At which biaxial strain in the (001) plane does the mean nearest-neighbour distance of AlGaIn2O6 (Cm) reach 1.931 Å, within 0.001 Å? PBEsol calculations in VASP answer this. The entries for this crystal cover -2, -1, 0, +1 and +2 % and no other settings.

A first calculation at -2 % yields 1.927 Å. So far the value is too low. It is known that stretching a crystal usually moves its atoms apart. Accordingly 0 % is tried next and yields 1.936 Å.

By linear estimate from the last two runs, the target lies near -1.1 %. The run at -1 %, the closest setting available, gives 1.931 Å. This is within the tolerance of the target, and the search ends after three runs.